**A target formation energy among crystals that contain cadmium**

Which of 12 crystals that contain cadmium has a formation energy of -0.64 eV/atom, within 0.07 eV/atom? The formation energy is calculated for one candidate at a time with PBE in the unnamed code.

The mean atomic mass of each candidate is already known:

| candidate | structure | mean atomic mass (u) |
|---|---|---|
| Zn6CdO7 | C2/m | 44 |
| Cd4SnTe2S3 | I4mm | 92 |
| MgCdTe2 | R3m | 98 |
| InTl3CdAs4Se | R3m | 122 |
| SrCdAg4O4 | C2 | 70 |
| Cd2BrCl3 | P-6m2 | 69 |
| Ba2ZnCdSe2O2 | Pm | 80 |
| CaZn4CdO6 | Cm | 43 |
| Cd2Bi | P-6m2 | 145 |
| CrCd2FePt2 | R3m | 120 |
| CdAs | Pbca | 94 |
| ZnCdIN | R3m | 80 |

Among crystals that contain cadmium, a higher mean atomic mass has mostly gone with a higher formation energy in earlier results, and the search uses this.

The first calculation, for CrCd2FePt2, gives a formation energy of 0.20 eV/atom.

The last result is above the target, so Ba2ZnCdSe2O2 follows, whose mean atomic mass of 80 u is lower. It yields -1.58 eV/atom.

A straight line through the two latest results reaches the target at a mean atomic mass near 101 u. MgCdTe2 has the closest mean atomic mass of the remaining crystals, 98 u, and yields -0.67 eV/atom.

With this result, the crystal fits the target of -0.64 eV/atom, and no further candidates are needed. The search took three runs.